Among 12 crystals of four elements, one with an effective electron mass of 0.137 mₑ is wanted. Results within 0.010 mₑ count as a match. The effective electron mass comes from PBEsol calculations in VASP 6.6.1, done for one candidate after another. Earlier calculations provide the minimum direct gap of all candidates. These values are listed below.

| candidate | structure | minimum direct gap (eV) |
|---|---|---|
| Li2ScInS4 | P222_1 | 2.642 |
| Mg7HgTe2S6 | P3m1 | 0.400 |
| Al3Ga2BN6 | Cm | 3.063 |
| Ga5SbAs3P | Cm | 0.317 |
| K2SrC2O6 | R-3m | 3.928 |
| Si2SnPbO8 | Pm | 0.808 |
| NaSn2BiO6 | P4/mmm | 2.773 |
| YSc2GaN4 | Cmmm | 0.402 |
| Zn2SiGeN4 | P2_1 | 2.675 |
| ScInCu2O4 | P-3m1 | 1.063 |
| ZrSnPb2O6 | I4/m | 2.351 |
| Sc4AlGa3N8 | P3m1 | 2.340 |

Among crystals of four elements, a larger minimum direct gap mostly goes with a larger effective electron mass. This is known from earlier results. It helps us choose the next candidate. The first candidate is ScInCu2O4. Its effective electron mass comes out as 0.486 mₑ. Since the value is too high, the search moves to a smaller minimum direct gap. The next candidate is Mg7HgTe2S6, with 0.400 eV. It gives 0.213 mₑ. This is too high. The next choice is Ga5SbAs3P, which has a smaller minimum direct gap of 0.317 eV. Its result is 0.030 mₑ. After three runs, no matching crystal was found. The search rule and the earlier results set the expected minimum direct gap between 0.317 eV and 0.400 eV. However, no untried candidate has a minimum direct gap in this interval. The nearest result belongs to Mg7HgTe2S6, with a value of 0.213 mₑ.